**Adjustment of pressure to obtain a prescribed volume per atom for GaInN2 (R-3m)**

This section describes a search for the pressure that brings the volume per atom of GaInN2 (R-3m) to 10.793 Å³, with a tolerance of 0.040 Å³. All runs use optB88-vdW in SIESTA. Only the settings 0, 4, 8 and 16 GPa are available for runs.

At 0 GPa, a value of 11.655 Å³ is obtained in the first run. So far the result is too high. It is known that pressure lowers the volume per atom. The search is therefore moved to 8 GPa, and 11.157 Å³ is obtained.

A linear estimate places the target at about 13.8 GPa. Since 16 GPa is the nearest setting available, the next run is made there, with a result of 10.769 Å³. This is within the tolerance around the target of 10.793 Å³, and the search is ended after three runs.